# Finding the share of P replaced by As that gives EuZn2P2 (P-3m1) a set mean nearest-neighbour distance

Find, with PBEsol in the unnamed plane-wave code, the share of P replaced by As that gives EuZn2P2 (P-3m1) a mean nearest-neighbour distance of 2.5191 Å within 0.0009 Å. Runs can be made at 0, 16.7, 66.7, 83.3 and 100 % only.

The first run, at 0 %, gives 2.5164 Å.

With the extreme setting the value is too low, which leaves settings on one side only. 16.7 % comes next and gives 2.5187 Å. The target of 2.5191 Å is met within the tolerance, and the search stops here.